For VRh3 (Cu3Au type), a Fermi velocity of 5.210 ×10⁵ m/s is wanted, within 0.006 ×10⁵ m/s. The strain along [001] under uniaxial stress that gives it is found from LAK calculations in VASP 6.6.1. Relaxation of the structures was done beforehand, with PBEsol. No settings other than 0, +0.8, +1.6 and +2.4 % can be used for the runs.

The first run is made at 0 %. It gives 5.237 ×10⁵ m/s. Too high a value was returned by the first run. That run had been made at an extreme setting. For this reason the remaining candidates all lie on one side, and +0.8 % is taken next. The result is 5.213 ×10⁵ m/s. The target of 5.210 ×10⁵ m/s is therefore reached within the tolerance. The search stops here.